# Searching crystals of two elements for a given elastic constant C44

Which of 13 crystals of two elements has an elastic constant C44 of 116 GPa, within 9 GPa? Candidates are calculated one by one with PET-MAD-S 1.6+D3(BJ) in UPET. Below, the mean nearest-neighbour distance of each candidate, taken from earlier calculations.

\begin{tabular}{lr}
\hline
candidate & mean nearest-neighbour distance (Å) \\
\hline
Bi2Se3 (R-3m) & 2.893 \\
SrTe (rock salt) & 3.324 \\
Si3N4 (Fd-3m) & 1.796 \\
Ge3N4 (Fd-3m) & 1.911 \\
InP (zinc blende) & 2.544 \\
BP (R-3m) & 1.862 \\
BeTe (wurtzite) & 2.435 \\
GaAs (wurtzite) & 2.442 \\
ZrO2 (P4\_2/nmc) & 2.070 \\
ZnS (R3m) & 2.322 \\
Sn3N4 (Fd-3m) & 2.114 \\
AuI (P4\_2/ncm) & 2.646 \\
CdSe (zinc blende) & 2.641 \\
\hline
\end{tabular}

Earlier results for crystals of two elements show that a larger mean nearest-neighbour distance mostly goes with a lower elastic constant C44. This guides the choice. To begin, Si3N4 was calculated. It gives 336 GPa. Too high. A crystal with a larger mean nearest-neighbour distance comes next: AuI, at 2.646 Å. It gives 9 GPa. The last two points suggest, on a straight line, a mean nearest-neighbour distance of about 2.368 Å. With 2.322 Å, ZnS is the closest remaining choice, giving 28 GPa. Too low. A crystal with a smaller mean nearest-neighbour distance comes next: Ge3N4, at 1.911 Å. It gives 232 GPa. Joining the last two results by a straight line points to a mean nearest-neighbour distance of roughly 2.145 Å. Sn3N4 lies nearest with 2.114 Å and yields 138 GPa. The search ends without a match. Judging by the results so far and the rule behind the search, the wanted crystal should have a mean nearest-neighbour distance between 2.114 Å and 2.322 Å. None of the untried candidates falls in that range. The closest result was that of Sn3N4, at 138 GPa.